This section describes a search for the strain along [001] under uniaxial stress that brings the mean nearest-neighbour distance of Zr2Ta5C7 (C2/m) to 2.2337 Å, within a tolerance of 0.0010 Å. All runs used MACE-MPA-0 in MACE 0.3.16. Runs could be performed only at -1.6, -0.8, 0, +0.8 and +1.6 %.

A first run at 0 % gives 2.2355 Å.

At this point the value is too high. It is known that stretching a crystal usually moves its atoms apart. Following this, we chose −1.6 %, which gives 2.2247 Å.

The target therefore lies between the results at −1.6 % and 0 %, so the next run is at −0.8 %, between the two. It gives 2.2307 Å.

Settings −0.8 % and 0 % are adjacent, and their results enclose the target of 2.2337 Å. Neither is close enough, however. The best available choice is 0 %, which gives 2.2355 Å. Drawing a straight line between the two results, one would expect the target near −0.30 %.